This memo tracks a search on VAg3O4 (C2/c). The biaxial strain in the (001) plane is varied until the mean nearest-neighbour distance is 1.9022 Å within 0.0005 Å. All runs use PBEsol in the unnamed plane-wave code. Results can be obtained only for -2.25, -1.5, -0.75 and 0 %.

At −0.75 %, the first calculation gives 1.8985 Å.

Below target. We try −1.5 % to learn which way to move. It gives 1.9024 Å. That meets the target of 1.9022 Å within the tolerance. No further runs are needed.